The question is which of 12 crystals that contain oxygen has a density of 5.20 g/cm³, within 0.20 g/cm³. The density is calculated with PET-OMat-S in UPET, one candidate at a time. The candidates and their known mean atomic masses are as follows.

```
candidate	mean atomic mass (u)
FeSbO4 (I-4m2)	40
MgO2 (R-3m)	19
Sc2SnPbO6 (P4/mmm)	51
ZnO2 (Pa-3)	32
HfTi3O8 (Immm)	38
PbO (CsCl type)	112
Sr2PdTeO6 (I4/m)	51
TiGeO4 (P6_3mc)	31
SrZr2PbO6 (P4/mmm)	57
BaSrZr2O6 (Imm2)	50
TaWO5 (Amm2)	64
PbSb2O6 (P-31m)	61
```

For crystals that contain oxygen, earlier results show a higher density mostly in those with a higher mean atomic mass. The search follows this.

The first candidate is Sc2SnPbO6, with a density of 6.17 g/cm³.

That is too high, so the next candidate has a lower mean atomic mass: FeSbO4, at 40 u. It gives 5.17 g/cm³.

This is the crystal I was looking for, so the search ends here.